Which of 13 films with (11-20) faces that contain arsenic has an electron affinity of 4.446 eV, within 0.030 eV? We calculated the electron affinity with LDA in CP2K 2026.2, one candidate at a time. The structures entering these calculations had been optimized with PBEsol. For each candidate, the band gap is already available from earlier calculations and is given in the table below.

| candidate | crystal structure | film | band gap (eV) |
|---|---|---|---|
| AlGaAsN(11-20) | P3m1 | 5.3 Å | 0.79 |
| Ga2InSbAs2(11-20) | P3m1 | 4.2 Å | 1.28 |
| AlGa3As3P(11-20) | R3m | 6.0 Å | 0.21 |
| GaInAsN(11-20) | P3m1 | 7.5 Å | 0.53 |
| In5SbAs4(11-20) | R3m | 6.6 Å | 0.32 |
| MgCd2AsP(11-20) | P3m1 | 4.2 Å | 0.92 |
| Ga2In3As2P3(11-20) | R3m | 8.2 Å | 1.12 |
| AlGa2As3(11-20) | P3m1 | 10.1 Å | 0.72 |
| AlInSbAs(11-20) | R3m | 3.9 Å | 0.95 |
| PbSbAsO6(11-20) | P312 | 5.1 Å | 2.66 |
| AlGa2SbAs2(11-20) | P3m1 | 8.3 Å | 0.82 |
| GaIn2As3(11-20) | P3m1 | 4.2 Å | 1.49 |
| GaBAs2(11-20) | R3m | 7.4 Å | 0.65 |

Among films with (11-20) faces that contain arsenic, a larger band gap has mostly been found together with a smaller electron affinity in earlier results, and the selection of candidates was guided accordingly. The calculation for AlGa3As3P(11-20), taken first, gives 5.048 eV. The value lies above the target. The next candidate, Ga2InSbAs2(11-20), has a larger band gap of 1.28 eV and gives 3.857 eV. Fitting a straight line to the last two points, the target corresponds to a band gap near 0.75 eV. AlGa2As3(11-20), at 0.72 eV, is the nearest candidate left and yields 4.393 eV. A straight line through the two most recent results meets the target at a band gap near 0.66 eV. The nearest remaining candidate, GaBAs2(11-20) with 0.65 eV, gives 4.464 eV. This agrees with the target of 4.446 eV within the tolerance, so this crystal is the one sought, identified after four runs.